**Tuning the formation energy of Cs2SnPbBr6 (Fm-3m) by share of Br replaced by Cl**

For Cs2SnPbBr6 (Fm-3m), the share of Br replaced by Cl is varied until the formation energy comes within 0.007 eV/atom of -1.534 eV/atom, with each setting calculated in GPAW at the PBEsol level. The available settings are limited to 0, 33.3, 66.7, 83.3 and 100 %, and no runs are possible at other values.

The search is started at 66.7 %, where -1.481 eV/atom is found. Because a single run gives no indication of how the setting should be changed to lower the value, a second run is performed at 33.3 %. The result is -1.434 eV/atom. The last step went in the wrong direction, so the next run is made on the other side, at 83.3 %. It gives -1.506 eV/atom. The value moved toward the target without reaching it. The setting is therefore advanced further, to 100 %, where -1.530 eV/atom is obtained. The target is thereby met within the tolerance, so no further runs are made.